In this example we wanted to know at which biaxial strain in its plane the band gap of ZrNCl (single layer) reached 2.040 eV, within 0.020 eV. We answered this with r2SCAN calculations in GPAW 26.7.0. We did not relax the structures in this step. They had already been relaxed with PBEsol. We restricted ourselves to -2.4, -1.2, 0, +1.2 and +2.4 %, because no calculations could be carried out at any other setting.

The first run, at 0 %, gave 2.260 eV. The value was above the target, but a single run did not show the direction to move in. We tried -2.4 % next and got 2.499 eV.

Using a linear estimate from the last two runs, we expected the target at about +2.2 %. The run at +2.4 %, the nearest available setting, gave 2.043 eV. This was within the tolerance, so the search stopped here.